**Finding a crystal with a chosen elastic constant C11 among crystals that contain germanium**

The goal is to find which of 11 crystals that contain germanium has an elastic constant C11 of 270.4 GPa, within 7.0 GPa. The elastic constant C11 is calculated with MACE-MPA-0 in MACE, one candidate at a time. Earlier calculations provide the formation energy of all candidates. These values are listed below.

<table>
<tr><th>candidate</th><th>structure</th><th>formation energy (eV/atom)</th></tr>
<tr><td>SiGe2Pb3</td><td>P3m1</td><td>0.3185</td></tr>
<tr><td>MgCdGeSnO6</td><td>R3</td><td>−1.8512</td></tr>
<tr><td>NaLiGeTeO6</td><td>R3</td><td>−1.7226</td></tr>
<tr><td>LuCo2SiGe</td><td>I4mm</td><td>−0.6942</td></tr>
<tr><td>Si4Ge</td><td>R-3m</td><td>0.0081</td></tr>
<tr><td>HfSiGeSnO8</td><td>I-4m2</td><td>−2.5026</td></tr>
<tr><td>Pt4SiGe3</td><td>I4mm</td><td>−0.4240</td></tr>
<tr><td>GeSe</td><td>rock salt</td><td>−0.2198</td></tr>
<tr><td>BeGeN2</td><td>I-42d</td><td>−0.6804</td></tr>
<tr><td>GeSnC3</td><td>R3m</td><td>0.9813</td></tr>
<tr><td>Ge3SnTeSe3</td><td>P4/mmm</td><td>−0.1900</td></tr>
</table>

The choice of candidate follows earlier results. For crystals that contain germanium, the elastic constant C11 mostly falls as the formation energy rises.

I started with BeGeN2. The calculation gives 313.3 GPa. Since the value is too high, the search moves to a higher formation energy. The next candidate is GeSe, with −0.2198 eV/atom. It gives 159.3 GPa. A straight line through the last two results puts the target at a formation energy of about −0.5521 eV/atom. Of the remaining candidates, Pt4SiGe3 comes nearest, with −0.4240 eV/atom. It gives 226.0 GPa. After three runs, no matching crystal was found. The search rule and the earlier results set the expected formation energy between −0.6804 eV/atom and −0.4240 eV/atom. However, no untried candidate has a formation energy in this interval. The nearest result belongs to BeGeN2, with a value of 313.3 GPa.